Calculations with r2SCAN in the unnamed code search 13 crystals of space group P6_3/mmc for a refractive index of 2.47, within 0.03, one candidate at a time. Previous calculations fix the minimum direct gap of every candidate. The table below gathers these results.

| candidate | minimum direct gap (eV) |
|---|---|
| Zn2AlInO5 | 2.15 |
| KTaO2 | 1.53 |
| LiLaO2 | 3.79 |
| AlAuS2 | 2.22 |
| LiYO2 | 3.90 |
| CsCdBr3 | 3.59 |
| AgBiO2 | 1.96 |
| YAgO2 | 3.22 |
| NaTaO2 | 1.92 |
| AlCuSe2 | 1.53 |
| ScInO3 | 2.96 |
| AlAgO2 | 3.00 |
| YCuO2 | 3.02 |

Earlier results indicate that, within crystals of space group P6_3/mmc, the refractive index is mostly lower where the minimum direct gap is larger. This trend guides the selection. The search starts with AlAgO2, whose refractive index comes out at 2.30. The value lies below the target, and ScInO3, with a smaller minimum direct gap of 2.96 eV, comes next. The calculation yields 2.06. For ScInO3, the value moves the wrong way despite its minimum direct gap, which shows the limits of the rule of thumb. The search continues. To raise the result, the next candidate is AgBiO2, whose minimum direct gap of 1.96 eV is smaller. It gives 2.45. This crystal fits the target of 2.47, and the search concludes after three runs in total.